## Screening crystals that contain oxygen for a given value of mean nearest-neighbour distance

Among 13 crystals that contain oxygen, the aim is to find a crystal with a mean nearest-neighbour distance of 2.14 Å, within 0.01 Å. The calculations use r2SCAN+D3(BJ) in the unnamed code and treat one candidate at a time.

The table below gives the known mean atomic mass of each candidate.

| candidate | structure | mean atomic mass (u) |
|---|---|---|
| Ti2AlCuO6 | R3 | 28.2 |
| KZr2BiO6 | C2/m | 52.7 |
| SrO2 | Cmcm | 39.9 |
| SiGeSn2O8 | P2/m | 38.8 |
| Nd2Hf2O7 | Fd-3m | 68.9 |
| InAuO2 | P4/mmm | 85.9 |
| Zn3CdO4 | Amm2 | 46.6 |
| MgMn2O8 | P-3m1 | 23.8 |
| AlGaO3 | Cmc2_1 | 28.9 |
| ScGa3O6 | R3 | 35.0 |
| LaYAl2O6 | R32 | 37.8 |
| Zr3HfO8 | Pm-3m | 48.3 |
| Hf3SnO8 | Immm | 65.2 |

In earlier results for crystals that contain oxygen, a larger mean nearest-neighbour distance is mostly found together with a higher mean atomic mass. This helps in picking the next candidate.

1. SiGeSn2O8 is calculated first. Its mean nearest-neighbour distance is 1.87 Å.
2. The result lies below the target. The next candidate therefore has a higher mean atomic mass: Nd2Hf2O7, at 68.9 u, which gives 2.14 Å.

This matches the target of 2.14 Å, so the search stops with this crystal.